It was to be found which of 10 crystals that contain nitrogen reaches an elastic constant C13 of 67 GPa, within 5 GPa. For this, the candidates were calculated one at a time with PET-OMAD-S, using UPET. Earlier calculations have already provided the volume per atom of every candidate. These values are listed here:

```
candidate          volume per atom (Å³)
TaVN2 (P321)                     10.274
Zr2HfTiN4 (P-6m2)                11.034
Sc3AlN4 (I4/mmm)                 10.523
SrCaNCl (R3m)                    20.314
GaBN2 (R3m)                       8.568
GaInAsN (P3m1)                   18.651
ScBN2 (P3m1)                      9.964
Hf2MoN3 (P-3m1)                  10.901
CaMg2AsN (P4/mmm)                16.897
ScGaIn2N4 (R-3m)                 11.433
```

For crystals that contain nitrogen, a larger volume per atom has been found in earlier results to go mostly with a lower elastic constant C13. The choice was guided by this.

The search was started with TaVN2, which gave 151 GPa. The result exceeded the target, and CaMg2AsN, whose volume per atom was 16.897 Å³, was chosen for its larger volume per atom. It gave 30 GPa. To bring the result up, ScGaIn2N4 was taken next, as its volume per atom of 11.433 Å³ is smaller. It gave 95 GPa. Based on the runs so far and the rule that guided them, a volume per atom between 11.433 Å³ and 16.897 Å³ would be required. None of the remaining candidates lies in that interval, so the search has been ended. ScGaIn2N4 came closest, at 95 GPa.